The Debye temperature should be 660.6 K, within 10.0 K. Candidates: 10 crystals that contain silicon, calculated in turn with PET-OMAD-S in UPET 0.3.1.

The table lists the mean atomic mass, known beforehand, for each candidate.

\begin{tabular}{lrr}
\hline
candidate & structure & mean atomic mass (u) \\
\hline
Si3SnPbC3 & Pm & 56 \\
MoSiN2 & R-3m & 38 \\
ZrCo2Si2 & I4/mmm & 53 \\
ZrHf3Si8 & Cm & 71 \\
TaSi3C4 & Cm & 39 \\
SiGe7 & Pmn2\_1 & 67 \\
Si3GeSn2 & P3m1 & 66 \\
Si2SnC & Pmm2 & 47 \\
ZrTi3Si4 & Pmmm & 43 \\
HfTi2NbSi4 & Pmmm & 60 \\
\hline
\end{tabular}

Among crystals that contain silicon, a higher mean atomic mass has mostly gone with a lower Debye temperature in earlier results. The search uses this to pick candidates.

1. Run 1, SiGe7: 346.0 K.
2. Below target. Next is ZrTi3Si4, with a lower mean atomic mass of 43 u: 396.6 K.
3. Too low. MoSiN2, whose mean atomic mass is 38 u, is lower in mean atomic mass and gives 897.8 K.
4. From the last two results on a straight line, the target lies at about 40 u in mean atomic mass. The run on TaSi3C4 (39 u) gives 654.3 K.

Result for TaSi3C4: 654.3 K, which meets the target.